A sequence of runs with CHGNet 0.3.0+D3(BJ) in the chgnet package is carried out to identify the biaxial strain in the (001) plane at which the mean nearest-neighbour distance of NaLi3Ta2Nb2O12 (Cm) equals 1.907 Å within 0.001 Å. The settings considered here are restricted to -1.5, 0, +1.5 and +3 %.

The search is begun at +1.5 %, where 1.920 Å is found. It is known that stretching a crystal usually moves its atoms apart. With the current value too high, the calculation was therefore repeated at -1.5 %, which yielded 1.906 Å. The result is therefore sufficiently close to the target of 1.907 Å, and no further runs were needed.